Question: which biaxial strain in the (001) plane brings the Fermi velocity of CaCuO2 (P4/mmm) to 6.95 ×10⁵ m/s, within 0.03 ×10⁵ m/s? Method: r2SCAN in VASP. LDA was used for the preceding structure relaxation. The settings that can be computed are 0, +1.2, +2.4 and +3.6 %.

At +3.6 %, the first result is 6.38 ×10⁵ m/s. An extreme setting was tried first. The value it gave was too low. Only one direction is left open. With +2.4 %, the value is 6.56 ×10⁵ m/s. The last two points, joined by a straight line, meet the target at about -0.2 %. The closest setting on offer is 0 %. There the value is 6.95 ×10⁵ m/s. This lies close enough to the target of 6.95 ×10⁵ m/s. The search stops after three runs.